Setting the share of In replaced by Ta to reach a wanted lattice parameter a for In (bcc)

We want the share of In replaced by Ta that brings the lattice parameter a of In (bcc) to 3.30 Å, with a tolerance of 0.01 Å. To find it, we run calculations with PBEsol in the unnamed plane-wave code at several settings. Keep in mind that results can be obtained for 0, 37.5, 50, 87.5 and 100 % only, so those are the settings we can check.

We start at 100 %. The result is 3.28 Å. We began at one end of the range and got a value below the target. The search can only continue in one direction now. Trying 50 % gives 3.36 Å. A linear estimate from the last two runs puts the target at roughly 88 %. The nearest setting we can use is 87.5 %, which gives 3.30 Å. This meets the target of 3.30 Å within the tolerance, which took three runs in all.